Picking from crystals of four elements the crystal closest to a target effective hole mass

Which of these 14 crystals of four elements has an effective hole mass of 1.76 mₑ, within 0.10 mₑ? We find out by calculating one candidate after another with RPBE in SIESTA 5.4.2.

The table lists the band gap of every candidate, taken from earlier calculations.

```
candidate           band gap (eV)
Sc2TaNbO8 (P2)               3.48
KHf2BiO6 (Amm2)              3.20
LaSc2BiO6 (R32)              1.83
Li2TaNbO6 (R3)               3.44
Al2GaInO6 (R3)               2.70
Cs6TeSF2 (Fm-3m)             1.78
AlGaInP3 (P3m1)              1.04
Cs2LaTlCl6 (Fm-3m)           3.91
MgZnCd2O4 (Pm)               0.74
Mg2C2S3O3 (C2)               2.42
HfSi2GeO8 (Immm)             1.74
ZrSi2SnO8 (Immm)             1.77
CdPbTeSe (P3m1)              0.67
MgCd3Se2S2 (P3m1)            1.22
```

The choice is guided by earlier results for crystals of four elements, in which a larger band gap mostly meant a larger effective hole mass. MgCd3Se2S2 first. Its effective hole mass is 0.42 mₑ. Too low, so we go to a larger band gap: Mg2C2S3O3 (2.42 eV), which gives 4.24 mₑ. A linear estimate puts the required band gap at about 1.64 eV. Among the remaining crystals HfSi2GeO8, at 1.74 eV, is nearest. Its result is 1.63 mₑ. A straight line through the last two results puts the target at a band gap of about 1.77 eV. Of the candidates left, ZrSi2SnO8 comes nearest, at 1.77 eV, and gives 1.74 mₑ. This crystal meets the condition, and the search ends here.